## The pressure at which Ni3Pt (P2/m) reaches a given lattice parameter c

This part of the data set asks at which pressure the lattice parameter c of Ni3Pt (P2/m) reaches 4.443 Å, within 0.003 Å. The answer comes from calculations with PBE in VASP 6.6.1. The settings covered by the runs are 0, 4, 8 and 12 GPa. No other settings can be checked with this data.

A first run is made at 8 GPa. It gives 4.403 Å.

Because pressure usually shortens the lattice parameters, a value that is too low tells us which side to search next. The next setting is 4 GPa, with a result of 4.423 Å.

From a straight line through the last two points, the target lies at about 0.0 GPa. The run at 0 GPa, which is closest to that, gives 4.445 Å.

This is within the tolerance, and the search ends after three runs.